We want the share of Sc replaced by In at which the volume per atom of Sc3AlN4 (Pmmm) reaches 10.784 Å³, within 0.050 Å³. MACE-MPA-0 calculations in MACE answer this. We can run the calculation only at 0, 33.3, 66.7 and 100 %.

We begin with 100 %. This gives 11.905 Å³. The first run used a setting at one end of the range and gave a value that is too high. Only settings on one side remain. The next run therefore uses 66.7 %, which gives 11.570 Å³. We are closer but not there. So we continue to 33.3 % and get 11.219 Å³. The change helps, but too little. The next run goes further, to 0 %, and yields 10.816 Å³. This meets the target of 10.784 Å³. The search ends.